Which of 11 films that contain beryllium has an electron affinity of 1.12 eV, within 0.07 eV? The electron affinity is calculated with PBE in VASP, one candidate at a time.

From earlier calculations, the candidates have the following mean nearest-neighbour distances:

```
candidate           crystal structure                    film  mean nearest-neighbour distance (Å)
Mg2BeCd2Te5(11-20)                R3m                   4.5 Å                                 2.65
ZnBeSe2(11-20)                   P3m1                   7.7 Å                                 2.26
Be3Se2O(11-20)                      –  11 Å, O at the surface                                 1.95
BeCd2Se2S(010)                   Imm2                  18.4 Å                                 2.35
ZnBeTeS(11-20)                    R3m                   7.8 Å                                 2.25
Be2Cd2TeS3(11-20)                P3m1                   3.9 Å                                 2.23
Be3Se2S(11-20)                      –  11 Å, S at the surface                                 2.13
CaBe2CS(11-20)                   P3m1                   6.9 Å                                 1.92
LiBeAs(100)                    P4/nmm                   9.4 Å                                 2.37
MgBe3O4(010)                       Cm                   5.7 Å                                 1.62
BeO(100)                     P4_2/mnm                   9.3 Å                                 1.58
```

Guide for the search: in earlier results for films that contain beryllium, a larger mean nearest-neighbour distance mostly came with a larger electron affinity.

1. The calculation for BeCd2Se2S(010), the first candidate, gives 4.18 eV.
2. Above the target: the next choice is BeO(100), with a smaller mean nearest-neighbour distance of 1.58 Å, giving 1.15 eV.

This crystal is the one sought, and the search ends.